Which of 12 crystals of space group P4/mmm has a maximum zone-centre phonon frequency without LO shift of 333 cm⁻¹, within 20 cm⁻¹? The maximum zone-centre phonon frequency without LO shift is calculated for one candidate at a time. The calculations use MACE-MPA-0 in MACE.

The table below shows the volume per atom for each candidate. These values come from earlier calculations.

| candidate | volume per atom (Å³) |
|---|---|
| SrTi2GeO6 | 12.062 |
| KYNb2O6 | 13.242 |
| AlCu9Pt2 | 12.802 |
| CoNiB2 | 7.668 |
| MgAl2PbO6 | 10.748 |
| La6InCdC2 | 27.771 |
| Co3NiRu4 | 12.547 |
| ScTa | 20.164 |
| TaCoRu2 | 14.018 |
| Ba2ScBiO6 | 15.510 |
| TiAl2Ru3 | 13.923 |
| TiAlCo6 | 11.584 |

For crystals of space group P4/mmm, earlier results link two properties. When the volume per atom is larger, the maximum zone-centre phonon frequency without LO shift is mostly lower. The search follows this trend. The first candidate is TaCoRu2. Its maximum zone-centre phonon frequency without LO shift comes out at 180 cm⁻¹. The result is below the target. A crystal with a smaller volume per atom is needed. MgAl2PbO6 has a volume per atom of 10.748 Å³, and it gives 705 cm⁻¹. A linear estimate points to a volume per atom of roughly 13.065 Å³. Of the remaining crystals, KYNb2O6 is closest, with 13.242 Å³. The calculation gives 633 cm⁻¹. Too high. The next candidate needs a larger volume per atom. That is TiAl2Ru3, at 13.923 Å³. Its result is 319 cm⁻¹. The value lies within the tolerance. The crystal we wanted has been found.